Search over pressure for a chosen density of Ta2C (CdI2 type)

Question: at which pressure does the density of Ta2C (CdI2 type) reach 15.396 g/cm³, within 0.020 g/cm³? I answer it with rev-vdW-DF2 calculations in CP2K. The settings available to me are 0, 3, 6 and 9 GPa, and no others.

I start at 3 GPa, which gives 15.227 g/cm³. The last result is too low, and pressure raises the density. I therefore chose 6 GPa as the next setting. Result: 15.389 g/cm³. This is close enough to 15.396 g/cm³, and the search ends.